# Which pressure brings the lattice parameter c of MgCl2 (R-3m) to a set value

At which pressure does MgCl2 (R-3m) have a lattice parameter c of 16.4240 Å, within 0.0500 Å? To find out, we run LDA calculations in Quantum ESPRESSO at several settings. Calculations are available only at 0, 1, 2 and 4 GPa, so the answer has to be chosen from among these settings.

We begin at 0 GPa and obtain 17.0846 Å. We know that pressure usually shortens the lattice parameters. With the value so far too high, this tells us to continue with 2 GPa, and that run yields 16.4054 Å. At 2 GPa we obtain 16.4054 Å, close enough to 16.4240 Å, so the search is complete after two runs. Interpolating between the runs, we estimate that a value of exactly 16.4240 Å would lie at about 1.95 GPa.